# Finding the pressure that gives HfTaC2 (P4/mmm) a target lattice parameter a

For HfTaC2 (P4/mmm), we search for the pressure that gives a lattice parameter a of 3.192 Å within 0.003 Å, using PBE in GPAW. For this question, the data set offers runs at 0, 5, 10, 15 and 20 GPa and nowhere else.

Starting at 0 GPa, the calculation gives 3.229 Å. The value so far is too high. Since pressure usually shortens the lattice parameters, the search moves to 10 GPa, which gives 3.193 Å. This value falls within the tolerance of the target, so the search ends here after two runs.